This search looks for the pressure that gives B (R-3m) a density of 2.65 g/cm³, within 0.01 g/cm³. All runs use PET-MAD-S 1.6 in UPET. Only a fixed set of settings is available for runs, namely 0, 2.5, 5, 7.5 and 10 GPa.

At 5 GPa, the first calculation gives 2.58 g/cm³. So far the result is too low. The physics helps here: pressure raises the density. Following that, we go to 10 GPa, which gives 2.65 g/cm³. This is close enough to the target of 2.65 g/cm³, which ends the search after two runs.